# Finding the biaxial strain in the (001) plane at which GaAlAs2 (P-4m2) reaches a target in-plane stress

We want the biaxial strain in the (001) plane at which GaAlAs2 (P-4m2) has an in-plane stress of 2.12 GPa. A tolerance of 0.20 GPa is allowed. The runs use PET-OMat-S in UPET 0.3.1. Only -2, -1, +1 and +2 % can be used as settings.

First run: -2 %. Result: -2.21 GPa. The current result is too low. We know that more stretching needs more tensile stress. So we move to -1 %. The result there is -1.07 GPa. The last two runs define a straight line. It meets the target at roughly +1.8 %. At +2 %, the nearest setting, we get 1.98 GPa. Close enough. The search stops after three runs.